## Determination of the biaxial strain in the (0001) plane at which Si3N4 (P31c) attains a specified band gap

The biaxial strain in the (0001) plane at which the band gap of Si3N4 (P31c) reaches 4.409 eV, within 0.020 eV, is sought. It is determined by calculations with LDA in VASP 6.6.1. The available settings are restricted to 0, +0.8, +1.6 and +2.4 %.

The search is begun at +2.4 %, where 4.091 eV is found. The first run was made at an extreme of the available settings, and the value obtained was too low. Only the settings on one side therefore remain, and +0.8 % is taken next. It gives 4.402 eV. Agreement with the target within the tolerance is reached, and the search is closed, two runs having been made.